Problem: at which biaxial strain in its plane does the mean nearest-neighbour distance of WTeSe (single layer) reach 2.6415 Å, within 0.0020 Å? We answer this with calculations using r2SCAN in the unnamed plane-wave code. The calculations are limited to the settings 0, +1.5, +3 and +4.5 %.

The first run is at 0 %. It gives 2.6058 Å. The value so far is too low. We know that stretching a crystal usually moves its atoms apart. This tells us which side to search. The next setting is +3 %, and it gives 2.6286 Å. A linear estimate from the last two runs gives about +4.7 %. The nearest setting we can use is +4.5 %. There the value is 2.6414 Å. At +4.5 % we obtain 2.6414 Å. This lies within the tolerance, so the answer is +4.5 %. The search used three runs.